We run VASP with PBEsol at several values of the share of In replaced by Ga until the band gap of InP (zinc blende) lies within 0.040 eV of 0.567 eV. We restrict the calculations to the settings 0, 25, 50, 75 and 100 %, since the setup admits no others.

We begin with a run at 100 %. It gives 1.453 eV. The first run uses the outermost setting and returns a value that is too high, so every remaining candidate lies on one side of it. The next run uses 75 % and gives 1.171 eV. The last two runs define a line that meets the target at roughly 21 %. We take the nearest setting, 25 %, and get 0.768 eV. A straight line through the two latest runs points to about 0 %. The closest available setting, 0 %, returns 0.565 eV. The result meets the target of 0.567 eV within the tolerance, so the search stops here.